**Finding the share of Ni replaced by Ir that gives Ni3PdSi4 (Pm) a chosen lattice parameter c**

Here the share of Ni replaced by Ir serves as the setting to be tuned. The goal is a lattice parameter c of 5.996 Å for Ni3PdSi4 (Pm), within 0.020 Å, as calculated with r2SCAN in the unnamed code. Each calculation must use one of the settings 0, 16.7, 50, 83.3 and 100 %. Settings outside this list are not available.

At 83.3 %, the result is 6.106 Å. The result lies above the target. To find the direction, a second run follows at 100 %, giving 6.165 Å. A linear estimate puts the target at roughly 52 %. The nearest setting, 50 %, gives 5.998 Å. With this result, the target of 5.996 Å is met within the tolerance. The search is complete.

All runs are collected in the following table. They appear in the order in which they were carried out.

| share replaced (%) | c (Å) |
|---|---|
| 83.3 | 6.106 |
| 100 | 6.165 |
| 50 | 5.998 |